We searched for the biaxial strain in the (001) plane at which the mean nearest-neighbour distance of Ga4BiAs3 (Pmm2) equals 2.533 Å to within 0.001 Å. All runs used SevenNet-0 as implemented in SevenNet 0.13.0. Calculations are available only at -1.5, -0.75, 0, +0.75 and +1.5 %.

The starting point was +1.5 %, which gave 2.537 Å. So far the result is too high. It is known that stretching a crystal usually moves its atoms apart. The search therefore moves to +0.75 %. There the value is 2.532 Å. This meets the tolerance. In total, the search required two runs.